We're searching for the strain along [100] under uniaxial stress that gives CoIr3Ru2 (Amm2) a mean nearest-neighbour distance of 2.6128 Å, plus or minus 0.0009 Å, by running PBEsol in VASP at several settings. We can only run the calculation at a fixed set of settings, namely -2, -1, 0, +1 and +2 %.

Our first setting is −1 %, and it gives 2.5958 Å.

The current value is too low. It is known that stretching a crystal usually moves its atoms apart. Following that, the next setting is +1 %, with a result of 2.6103 Å.

The last step helped but didn't get us there, so we push on to +2 %, which gives 2.6146 Å.

Between +1 % and +2 % there is no other setting to try, and the target of 2.6128 Å lies between their results. Neither is within the tolerance. The best we have is +2 %, with 2.6146 Å. A straight-line interpolation suggests the target would sit near +1.6 %.